**Adjusting the share of Ge replaced by Sn to set the density of GeSb (NiAs type)**

To determine at which share of Ge replaced by Sn the density of GeSb (NiAs type) comes to 6.995 g/cm³ (within 0.008 g/cm³), we performed a series of PET-OMAD-S calculations with UPET. Runs can be carried out only at 0, 25, 50, 75 and 100 %, with no intermediate settings.

The first run, at 75 %, gives 6.973 g/cm³.

As the value falls short of the target and one run alone gives no indication of direction, we tried 50 % next and obtained 6.931 g/cm³.

The direction proved wrong, so we continued at 100 %, on the opposite side, where the result is 7.012 g/cm³.

Neither 75 % nor 100 %, which are adjacent among the available settings, brings the result within the tolerance, even though the target of 6.995 g/cm³ lies between their results. The closest is 100 %, with 7.012 g/cm³. On a straight line between the two results, the target would be reached at about 89 %.

All runs described above are summarised below, listed in the sequence in which they were performed.

| share replaced (%) | density (g/cm³) |
|---|---|
| 75 | 6.973 |
| 50 | 6.931 |
| 100 | 7.012 |